At which strain along [001] under uniaxial stress does TiRu (CsCl type) reach a mean nearest-neighbour distance of 2.6366 Å, within 0.0007 Å? We answer that by running LDA calculations in SIESTA. We can only run it at 0, +1, +2 and +3 %, so those are the settings to pick from.

Our first run is at 0 %, and it comes out at 2.6231 Å. We know that stretching a crystal usually moves its atoms apart. With the current value too low, the sensible next step is +1 %, and that gives 2.6280 Å. The linear estimate from the last two runs puts the target at about +2.8 %. At +3 %, the nearest option, we get 2.6370 Å. This result meets the target within the tolerance, and with three runs made, we're finished.

Putting all of those runs in one place, in order, gives the following table.

```json
[
  {"strain (%)": 0, "mean nearest-neighbour distance (Å)": 2.6231},
  {"strain (%)": 1, "mean nearest-neighbour distance (Å)": 2.6280},
  {"strain (%)": 3, "mean nearest-neighbour distance (Å)": 2.6370}
]
```